The question is which strain along [110] under uniaxial stress brings the volume per atom of BaIn2 (P4/nmm) to 33.814 Å³, within 0.050 Å³. Calculations with PBE+D3 in Quantum ESPRESSO 7.5 answer it. The set of possible settings is limited to -4.5, -3, -1.5 and 0 %.

The search starts at 0 %. The result is 34.097 Å³. So far the result is too high. Since stretching a crystal usually gives it more volume, the next setting is −1.5 %. It gave 33.790 Å³. The value falls inside the tolerance. The search took two runs in all. Exactly 33.814 Å³ corresponds to about −1.38 %, by interpolation between runs.